We search 13 crystals of three elements for one with a band gap of 3.415 eV, within 0.100 eV. Each candidate is calculated separately with rSCAN in VASP 6.6.1. Geometries were taken from an earlier relaxation with PBE.

The table lists the known mean atomic mass of every candidate.

| candidate | structure | mean atomic mass (u) |
|---|---|---|
| ScAlAs2 | R3m | 55.45 |
| Al5As3P2 | R3m | 42.16 |
| CsPt2Se3 | R-3m | 126.66 |
| Sc2CO | R3m | 29.48 |
| CdCo6Ge6 | P6/mmm | 69.37 |
| Si2N2O | Cmc2_1 | 20.04 |
| LiCo6Bi4 | P-6m2 | 108.77 |
| ScInN2 | P-3m1 | 46.95 |
| Na2PbO2 | C2/c | 57.04 |
| CsSb2S4 | P-1 | 72.10 |
| NaVO3 | C2/c | 24.39 |
| AlCuO2 | R-3m | 30.63 |
| GeSn2C | R3m | 80.52 |

Earlier results for crystals of three elements show that a higher mean atomic mass mostly goes with a smaller band gap. This guides the choice.

The search begins with ScInN2. The result is 1.107 eV. This is too low, so we pick a crystal with a lower mean atomic mass: Si2N2O, at 20.04 u. It gives 5.359 eV. The linear estimate is a mean atomic mass of about 32.34 u. The closest remaining candidate is AlCuO2, at 30.63 u, which gives 2.099 eV. A straight line through the last two results puts the target at a mean atomic mass of about 26.36 u. Of the remaining crystals, NaVO3 comes nearest (24.39 u). It gives 3.466 eV. This crystal fits, and the search is done after four runs.